Searching crystals of space group P6_3/mcm for a wanted elastic constant C33

We're looking through 13 crystals of space group P6_3/mcm for an elastic constant C33 of 424.61 GPa, with a tolerance of 10.00 GPa. The elastic constant C33 of each candidate is calculated with PET-OMat-S in UPET 0.3.1 as we go. From earlier calculations we already know the volume per atom of each candidate:

| candidate | volume per atom (Å³) |
|---|---|
| Ti2Nb3Ge3 | 16.4 |
| W5Ge3 | 15.6 |
| Th5Sn3 | 31.3 |
| La5Pb3Br | 32.6 |
| Ta5P6 | 16.8 |
| Nb5P6 | 17.2 |
| Hf3Ga3Mo2 | 17.7 |
| Zr5AuSn3 | 22.0 |
| Ta5C6 | 12.0 |
| Ti2V3Ge3 | 15.0 |
| Zr3W2Si3 | 17.1 |
| Hf3Ti2Ge3 | 17.8 |
| Mn5Ga3 | 14.0 |

We can lean on earlier results here. For crystals of space group P6_3/mcm, a larger volume per atom mostly comes with a lower elastic constant C33.

1. First up is Ti2V3Ge3, at 260.04 GPa.
2. This undershoots. The search turns to Ta5C6, whose volume per atom is smaller at 12.0 Å³. The result is 421.80 GPa.

This is the crystal that meets 424.61 GPa, and we stop.